## Selection of a crystal with a specified density of states near the Fermi level from crystals of space group Pm-3m

The question addressed was which of 9 crystals of space group Pm-3m attains a density of states near the Fermi level of 0.882 states/eV per atom, within 0.020 states/eV per atom. The density of states near the Fermi level was calculated successively for single candidates, using LAK with VASP 6.6.1. The geometries used were obtained from a preceding relaxation with PBE.

The mean atomic mass was available for every candidate in advance and is tabulated below.

| candidate | mean atomic mass (u) |
|---|---|
| VNi3N | 48 |
| MgNi3C | 42 |
| Fe4C | 47 |
| V4C | 43 |
| CdNi3C | 60 |
| VCo3N | 48 |
| Zn4Se3S | 66 |
| Fe3PdN | 58 |
| Mn3SnC | 59 |

Earlier results for crystals of space group Pm-3m show that those with a higher mean atomic mass mostly have a lower density of states near the Fermi level. This is used to guide the choice of candidates. Fe3PdN was calculated first, yielding a density of states near the Fermi level of 0.560 states/eV per atom. Since the last result was too low, a candidate with a lower mean atomic mass was taken. For VNi3N (48 u), 0.878 states/eV per atom was obtained. The target of 0.882 states/eV per atom is thus met within the tolerance, and the search is concluded after two runs.